**Looking among crystals that contain oxygen for a set longitudinal speed of sound**

One at a time, 9 crystals that contain oxygen are calculated with MACE-MPA-0 in MACE 0.3.16 until one has a longitudinal speed of sound of 4.719 km/s, within 0.100 km/s. The mean atomic mass of each candidate is already known and is listed below.

| candidate | mean atomic mass (u) |
|---|---|
| MnCdSn2O6 (R3) | 50.08 |
| Na2TiO3 (Immm) | 23.64 |
| ScAsO4 (Cmmm) | 30.65 |
| Ba2HfTaO6 (P4/mmm) | 73.01 |
| La2FeBiO6 (R-3) | 63.86 |
| BaSnTeO2 (P4/mmm) | 83.13 |
| Rb2TaNbO6 (P4/mmm) | 54.08 |
| Ti2NbO6 (C222) | 31.63 |
| Al2GeSnO6 (R3) | 34.13 |

Earlier results suggest a rule for crystals that contain oxygen. Those with a higher mean atomic mass mostly show a lower longitudinal speed of sound, and the next candidate is picked accordingly.

ScAsO4 is calculated first and gives 7.962 km/s. Too high. The next candidate should have a higher mean atomic mass, so Ba2HfTaO6 (73.01 u) is tried. It gives 5.608 km/s. Above the target, so the search moves to a higher mean atomic mass. BaSnTeO2, with 83.13 u, gives 3.946 km/s. Nothing suitable turned up in three runs. The guiding rule, applied to the results to date, places the mean atomic mass between 73.01 u and 83.13 u. No untested candidate lies in that interval. The closest value was that of BaSnTeO2, at 3.946 km/s.